At which pressure does MgZnNi (Imma) have a mean nearest-neighbour distance of 2.5675 Å? A deviation of up to 0.0040 Å is accepted. The search uses PET-OMat-S calculations run in UPET. Only the settings 0, 3, 6, 9 and 12 GPa are available for runs.

The search starts at 0 GPa. The result is 2.5903 Å. Status: the value is too high. Known relation: pressure usually brings the atoms closer together. Next setting: 6 GPa. Result: 2.5442 Å. A linear estimate from the last two runs gives about 3.0 GPa. The closest setting available is 3 GPa. The run there gives 2.5658 Å. The condition is fulfilled. No further runs are needed.